# Target band gap of PtSnSe4 (single layer): scan over biaxial strain in its plane

We searched for the biaxial strain in its plane that brought the band gap of PtSnSe4 (single layer) to 1.219 eV, within 0.020 eV, using r2SCAN calculations in GPAW. The calculations started from crystal structures that had been relaxed with PBE. Calculations were possible only at -3, -1.5, 0, +1.5 and +3 %, so the search was restricted to these settings.

At -1.5 %, the first calculation gave 0.991 eV. Because the value was too low and one run could not tell the direction, the next run was placed at +1.5 %. It gave 1.155 eV. A linear estimate from the last two runs put the target at about +2.7 %, so we ran at +3 %, the closest setting available. It gave 1.221 eV. This met the requirement, and no further runs were made.